### Search over biaxial strain in the (001) plane for a target mean nearest-neighbour distance in NiSi2 (I4/mcm)

For NiSi2 (I4/mcm), the goal is a mean nearest-neighbour distance of 2.420 Å within 0.001 Å, and the biaxial strain in the (001) plane that gives it is sought through PBEsol calculations in GPAW 26.7.0. Only the settings 0, +0.8, +1.6 and +2.4 % were available for the runs.

With the setting at 0 %, the first result is 2.409 Å. The value so far is too low. Since stretching a crystal usually moves its atoms apart, the next setting is +1.6 %, which gives 2.423 Å. Next comes +0.8 %, lying between 0 % and +1.6 %, whose results enclose the target. It gives 2.418 Å. The search ends without a match. Settings +0.8 % and +1.6 % are neighbours and their results bracket 2.420 Å, yet both fall outside the tolerance. Of the two, +0.8 % comes closest at 2.418 Å. Linear interpolation puts the target at about +1.12 %.